## Which share of Nb replaced by Ta brings Nb3AsP2 (Cm) to the wanted formation energy

Here is how I looked for the share of Nb replaced by Ta that brings the formation energy of Nb3AsP2 (Cm) to −0.982 eV/atom, within 0.005 eV/atom. All runs used PBEsol in VASP. Only 0, 33.3, 50, 83.3 and 100 % are available as settings for these runs.

First I tried 83.3 % and got −0.893 eV/atom.

The value was above the target, so I added a run at 33.3 % to see the direction. That gave −0.949 eV/atom.

The last two runs, joined by a straight line, point to roughly 4 %. I used 0 %, the closest available, and it gave −0.985 eV/atom.

With that, the target of −0.982 eV/atom is met within the tolerance, and the search is done.

For reference, here are all of these runs in a table, in the order they were done.

```
share replaced (%),formation energy (eV/atom)
83.3,-0.893
33.3,-0.949
0,-0.985
```